Finding the biaxial strain in the (100) plane that gives Sr2TaInO6 (C2/m) the wanted band gap

The question is at which biaxial strain in the (100) plane the band gap of Sr2TaInO6 (C2/m) comes to 3.793 eV, within 0.010 eV. It is settled by TPSS calculations run in VASP 6.6.1. Geometries come from an earlier relaxation with PBE. We can run at 0, +1, +2 and +3 %, nothing in between.

A first calculation at 0 % yields 3.985 eV.

+1 % comes next, because the first run, made at an extreme setting, gave too high a value and left settings on one side only. Result: 3.893 eV.

By a straight line through the last two points, the target lies at about +2.1 %. The run at +2 %, the closest setting available, gives 3.792 eV.

Target reached within the tolerance after three runs, so no further runs are needed.